# Search of films that contain oxygen for a target electron affinity

Among 13 films that contain oxygen, one with an electron affinity of 4.25 eV, within 0.10 eV, is sought. Calculations use PBEsol in VASP, one candidate per run.

Band gap for each candidate, from earlier calculations:

<table>
<tr><th>candidate</th><th>crystal structure</th><th>film</th><th>band gap (eV)</th></tr>
<tr><td>Si6P2N4O3(010)</td><td>–</td><td>8 Å, P at the surface</td><td>1.40</td></tr>
<tr><td>Ti2N2O(110)</td><td>Cmc2_1</td><td>20.5 Å</td><td>2.07</td></tr>
<tr><td>V2Cd2O7(110)</td><td>C2/m</td><td>5.4 Å</td><td>2.57</td></tr>
<tr><td>BiPO4(001)</td><td>Cmcm</td><td>14.4 Å</td><td>3.76</td></tr>
<tr><td>TiGeO4(100)</td><td>Pmn2_1</td><td>7.3 Å</td><td>1.64</td></tr>
<tr><td>Bi2O3(001)</td><td>P-42_1c</td><td>8.3 Å</td><td>1.77</td></tr>
<tr><td>AlAsN2O(010)</td><td>Cc</td><td>5.8 Å</td><td>1.78</td></tr>
<tr><td>SiSnSeO3(010)</td><td>–</td><td>9 Å, Se at the surface</td><td>0.67</td></tr>
<tr><td>La2SO6(001)</td><td>C2/c</td><td>15.9 Å</td><td>3.94</td></tr>
<tr><td>LiTaO3(100)</td><td>Cmcm</td><td>9.9 Å</td><td>3.35</td></tr>
<tr><td>CaSO4(110)</td><td>F-43m</td><td>6.0 Å</td><td>5.27</td></tr>
<tr><td>ZrTiO4(100)</td><td>I-4m2</td><td>3.9 Å</td><td>3.60</td></tr>
<tr><td>ScTaO4(100)</td><td>I-4m2</td><td>3.9 Å</td><td>4.14</td></tr>
</table>

Guide for films that contain oxygen: a larger band gap mostly means a smaller electron affinity, according to earlier results.

TiGeO4(100) is calculated first. Its electron affinity is 4.48 eV. The last value is too high. Moving to a larger band gap, the next candidate is AlAsN2O(010), with 1.78 eV. It gives 4.39 eV. To bring the value down, a crystal with a larger band gap is taken: V2Cd2O7(110), at 2.57 eV. Its result is 4.76 eV. The result for V2Cd2O7(110) moved away from the target, contrary to the rule of thumb. The band gap is therefore not the only factor. The search continues. Since the value exceeds the target, ZrTiO4(100) is chosen next for its larger band gap of 3.60 eV. Result: 3.61 eV. By a linear estimate from the last two results, the target lies at a band gap near 3.03 eV. LiTaO3(100), at 3.35 eV, is the closest remaining candidate and gives 4.31 eV. This is the crystal sought, and the search ends.